Solving for strain along [001] under uniaxial stress: the mean nearest-neighbour distance of Sn4SeS7 (Cm)

We look for the strain along [001] under uniaxial stress that brings the mean nearest-neighbour distance of Sn4SeS7 (Cm) to 2.5902 Å within 0.0010 Å, using PET-OMat-S+D3(BJ) in UPET. Runs are possible at -2, -1, 0, +1 and +2 %, and at no other setting.

A first run at +1 % returns 2.5938 Å.

We know that stretching a crystal usually moves its atoms apart. With the current value too high, this points to -1 %, which yields 2.5808 Å.

A straight line through the last two runs reaches the target at about +0.4 %. The nearest available setting, 0 %, gives 2.5904 Å.

With this run the target 2.5902 Å is met within the tolerance. The search is complete after three runs.